### Finding the biaxial strain in the (010) plane that gives In6Te2Se3S (Cm) a chosen minimum direct gap

The aim is to find the biaxial strain in the (010) plane at which In6Te2Se3S (Cm) has a minimum direct gap of 0.28 eV, to within 0.01 eV. Each trial setting is calculated with PBE+D3(BJ) using VASP. Runs are available at -4.5, -3, -1.5 and 0 % and at no other settings.

Starting at -1.5 %, we get a result of 0.32 eV. Since the result is above the target and one run gives no direction, we add a run at 0 %, which yields 0.35 eV. At -3 %, the available setting closest to the linear estimate of -3.5 % from the last two runs, the result is 0.28 eV. This is within the tolerance, so the search is complete.